Here's the question. At what biaxial strain in the (0001) plane does the in-plane stress of TiTaC2 (R3m) reach -6.37 GPa, within 0.60 GPa? We answer it with PBE calculations in VASP 6.6.1. We can't pick any setting we like. We can run at -2, -1, +1 and +2 %, and only there.

At +1 %, the result is 2.98 GPa. That's our starting point. Right now we are too high. Here is the physics: more stretching needs more tensile stress. That points to -1 %. The result is -3.16 GPa. Put a straight line through those two points. The target sits at roughly -2.0 %. We run -2 %, the nearest setting, and get -6.53 GPa. That is inside the tolerance. We end the search after three runs.

The table below lists every run so far, in order.

```
strain (%)  in-plane stress (GPa)
1                            2.98
-1                          -3.16
-2                          -6.53
```